At which biaxial strain in the (0001) plane does the mean nearest-neighbour distance of ZnS (wurtzite) reach 2.364 Å, within 0.001 Å? Calculations with PET-OMat-S in UPET answer this. We can run the calculation at -2, -1, 0, +1 and +2 % only.

We begin at -2 % and get 2.333 Å. At this point the value is too low. The next setting follows from a known fact: stretching a crystal usually moves its atoms apart. So we take 0 %. This gives 2.359 Å.

The direction was right, but the step was too short. So we go on to +1 %. The result is 2.364 Å. This is within the tolerance. The search ends.